Among 11 crystals of three elements, one with a band gap of 0.80 eV (tolerance 0.04 eV) is sought. Each candidate is calculated separately, rVV10 in VASP 6.6.1.

From earlier calculations, the formation energy of each candidate is known:

```
candidate         formation energy (eV/atom)
Sc2Ge2O5 (P-3m1)                     -2.3602
Mo4Te7Se (Pm)                        -0.2149
WMoS4 (P-6m2)                        -0.9279
V2Pd3S8 (P-3m1)                      -0.6652
RuBN2 (P-6m2)                         0.6042
WSnTe4 (P3m1)                         0.1619
AlB5N6 (P-62m)                       -1.1466
TiMo3Se8 (P-6m2)                     -0.6665
GeSb2Se4 (I-4m2)                     -0.1563
GeSn2C2 (R3m)                         0.6828
Sc2Te2Se (R-3m)                      -1.2952
```

For crystals of three elements, earlier results link formation energy and band gap: where the formation energy is higher, the band gap is mostly smaller. This sets the order of the search.

Starting with Mo4Te7Se: 0.62 eV.

To bring the value up, V2Pd3S8 is chosen for its lower formation energy (-0.6652 eV/atom). Result: 0.81 eV.

This crystal matches the target within the tolerance, which ends the search after two runs.